## Finding the biaxial strain in the (001) plane that gives WMo3Te8 (Pm) a target volume per atom

At what biaxial strain in the (001) plane does WMo3Te8 (Pm) reach a volume per atom of 24.37 Å³, to within 0.07 Å³? Calculations with PBE+D3(BJ) in GPAW can settle this. You can't pick an arbitrary value here. Runs are possible only at -1.5, 0, +1.5 and +3 %.

At -1.5 % the result is 23.92 Å³. The value so far is too low. Since stretching a crystal usually gives it more volume, the next setting to try is 0 %, and that gives 24.15 Å³. Drawing a straight line through the last two points puts the target near +1.4 %. The closest setting I can use is +1.5 %, and it gives 24.52 Å³. Between 0 % and +1.5 % the result passes through 24.37 Å³, yet both land outside the tolerance. There is no setting in between to try. Of the two, +1.5 % comes closer, giving 24.52 Å³. Interpolating linearly, the target would be reached at roughly +0.9 %.

All of the runs discussed so far, in the sequence they were performed:

```
strain (%),volume per atom (Å³)
-1.5,23.92
0,24.15
1.5,24.52
```